Our search covers 9 crystals that contain sulfur. The target is a mean nearest-neighbour distance of 2.3750 Å with a tolerance of 0.0200 Å. Each step is one calculation with LDA in CP2K.

The mean atomic mass is already known for every candidate. It is listed below.

```
candidate	mean atomic mass (u)
TiMoS4 (Pm)	45.3
Ge2As2Te4S (R3m)	93.1
Ge2TeS (R-3m)	76.2
Sb4Se3S3 (P2/m)	82.0
BiSbTeS2 (P2/m)	104.5
LaSF (P4/nmm)	63.3
Bi2SbTe2S (P-3m1)	137.8
AlGaIn2S6 (Cm)	51.9
CdSnSeS (R3m)	85.5
```

Among crystals that contain sulfur, a higher mean atomic mass has mostly gone with a larger mean nearest-neighbour distance in earlier results. This helps us decide which candidate to try.

Our first calculation is for Ge2TeS. The mean nearest-neighbour distance is 2.7475 Å.

The value is above the target. We therefore choose AlGaIn2S6, which has a lower mean atomic mass of 51.9 u, and obtain 2.3654 Å.

AlGaIn2S6 meets the target with 2.3654 Å. The search ends after two runs.